Among 11 crystals that contain indium, one is sought whose maximum zone-centre phonon frequency without LO shift equals 601.7 cm⁻¹ within 20.0 cm⁻¹. The candidates are calculated one after the other with PBEsol in VASP.

The table below lists the bulk modulus of each candidate, as obtained in earlier calculations.

```
candidate              bulk modulus (GPa)
Sc2Ga3InN6 (P-3m1)                  212.2
InAuSb2 (P-4m2)                      52.3
In6AsP5 (P3m1)                       64.9
Al2InP3 (P3m1)                       79.1
HfInAu (half-Heusler)               127.6
Ga2In2Bi3As (Pmm2)                   42.6
InP (WC type)                        73.7
Ga2InAsN2 (P3m1)                    108.4
Al3In2P5 (R3m)                       77.8
AlIn4N5 (C2/m)                      191.9
In3SbP2 (Imm2)                       56.8
```

The choice is guided by earlier results for crystals that contain indium: where the bulk modulus is higher, the maximum zone-centre phonon frequency without LO shift is mostly higher as well.

Starting with InP, the calculated maximum zone-centre phonon frequency without LO shift is 196.4 cm⁻¹.

To raise the result, the search moves to a higher bulk modulus: Sc2Ga3InN6, with 212.2 GPa, gives 654.8 cm⁻¹.

The last two results suggest, by a linear estimate, a bulk modulus of about 196.2 GPa. AlIn4N5 is closest among those left, at 191.9 GPa. It yields 585.5 cm⁻¹.

The result matches the target of 601.7 cm⁻¹ within the tolerance, so this crystal is the one looked for, found after three runs.